Finding the biaxial strain in its plane that gives Ga2SeS (single layer) its wanted minimum direct gap

At which biaxial strain in its plane does the minimum direct gap of Ga2SeS (single layer) reach 1.4 eV, within 0.1 eV? Calculations with PBE in GPAW 26.7.0 answer this. The available runs use 0, +1, +2 and +4 %, and nothing lies in between.

Starting at 0 %, we find 2.1 eV. The search starts at the end of the available range, but the value there is too high. As a result, every remaining candidate lies on one side, and +1 % comes next. It yields 1.9 eV. A linear estimate gives about +3.5 %. Since +4 % is the nearest available setting, we run it and get 1.4 eV. This meets the target: at +4 %, the value is 1.4 eV. In total, the search needs three runs.